Among 15 crystals of four elements, a crystal with a maximum zone-centre phonon frequency without LO shift of 712.3 cm⁻¹, within 10.0 cm⁻¹, is sought. The candidates are calculated individually with PBEsol in VASP. For each candidate, the volume per atom has already been calculated. These values are as follows.

```
candidate          volume per atom (Å³)
Zn2BeCd3S6 (P3m1)                  21.1
HfTiPb2O6 (Imm2)                   13.1
Al3CuP2S2 (P-4m2)                  19.3
AlGaIn2S6 (P-6m2)                  20.6
AlGaAsN (Pmm2)                     16.0
GaIn2SbN2 (Imm2)                   18.8
Si3Ge3SnC (Cm)                     19.3
LiCuBrCl (P3m1)                    20.9
AlGa2SbN4 (P-42m)                  12.8
MgZnCd2Se4 (R3m)                   26.2
Al2GaInN4 (I-42m)                  11.8
Ga2InAsN2 (P3m1)                   16.2
CaZrPb2O6 (P4mm)                   14.8
Y2GaInN4 (R3m)                     12.6
CaTaNO2 (P4/mmm)                   12.7
```

Among crystals of four elements, a larger volume per atom has in earlier results mostly gone together with a lower maximum zone-centre phonon frequency without LO shift. The search makes use of this tendency.

Si3Ge3SnC is calculated first. Its maximum zone-centre phonon frequency without LO shift is 698.1 cm⁻¹.

The result is too low, so a crystal with a smaller volume per atom is taken next: GaIn2SbN2, with a volume per atom of 18.8 Å³. It gives 537.5 cm⁻¹.

Against expectation, GaIn2SbN2 gives a value further from the target. Volume per atom evidently does not decide the outcome alone, and the search proceeds. Being too low, the last result points to a smaller volume per atom. HfTiPb2O6, with 13.1 Å³, is calculated next and gives 809.7 cm⁻¹.

From the last two results, a straight line indicates a volume per atom of roughly 15.1 Å³. CaZrPb2O6, whose volume per atom of 14.8 Å³ is nearest among those left, gives 712.8 cm⁻¹.

This candidate satisfies the target within the tolerance, which completes the search after four runs.